I wanted one of 11 crystals that contain bismuth with a bulk modulus of 76.00 GPa, within 3.00 GPa. The candidates were calculated one by one with MACE-MPA-0+D3(BJ) in MACE.

For each candidate, the formation energy is already available from earlier calculations:

| candidate | formation energy (eV/atom) |
|---|---|
| BiSb3Te4Se2 (Cm) | −0.2410 |
| LaGaBi2O6 (R3) | −2.0883 |
| BiSbSe3 (R3m) | −0.3757 |
| In3BiTe5Se (Cm) | −0.2552 |
| Bi3SbS6 (R-3m) | −0.4523 |
| BiSb3Te3Se3 (R3m) | −0.2532 |
| Bi2Sb6Te6Se5S (Pm) | −0.2541 |
| Bi4Te4SeS (C2/m) | −0.3400 |
| LaAl2BiO6 (P-3m1) | −2.7316 |
| YBiS2O (P4/nmm) | −1.8915 |
| LiInBi4Sb4Te14 (P2/m) | −0.2517 |

The earlier results for crystals that contain bismuth point to a trend: a higher formation energy mostly goes along with a lower bulk modulus. That's what guides the choice here.

The first calculation is for Bi4Te4SeS. It gives 36.13 GPa.

Too low. Moving to a lower formation energy, the next candidate is YBiS2O (−1.8915 eV/atom), which gives 76.05 GPa.

This one meets the target of 76.00 GPa, so the search ends here after two runs.